Finding a crystal with a chosen density among crystals that contain titanium

The question here is which of 8 crystals that contain titanium has a density of 6.23 g/cm³, within 0.20 g/cm³. The density is calculated one candidate at a time with rSCAN in VASP.

Each candidate's mean atomic mass, which is known beforehand, is given below.

```
candidate     structure  mean atomic mass (u)
TiWO4             I-4m2                  49.3
Ti2GaN              R3m                  44.9
TiTaC2             R-3m                  63.2
TiPtGe     half-Heusler                 105.2
SrTi2PbO6        P4/mmm                  48.7
Ti2SiGe           P-6m2                  49.1
BaTi2PbO6        P4/mmm                  53.6
TiO           rock salt                  31.9
```

The choice of candidates is guided by earlier results for crystals that contain titanium, in which a higher mean atomic mass mostly came with a higher density. A first calculation, for TiPtGe, yields 9.96 g/cm³. This is too high, so a crystal with a lower mean atomic mass is next: TiTaC2, whose mean atomic mass is 63.2 u. It gives 9.87 g/cm³. That is above the target, so we choose Ti2GaN, whose mean atomic mass of 44.9 u is lower. It gives 5.77 g/cm³. Following a straight line through the last two results, the target should lie near a mean atomic mass of 47.0 u. The closest remaining candidate, SrTi2PbO6 at 48.7 u, gives 6.73 g/cm³. According to the search rule and the results of the four runs made so far, the wanted mean atomic mass lies between 44.9 u and 48.7 u. None of the crystals not yet tried lies in that range. The search therefore ends without a match, the closest result being that of Ti2GaN at 5.77 g/cm³.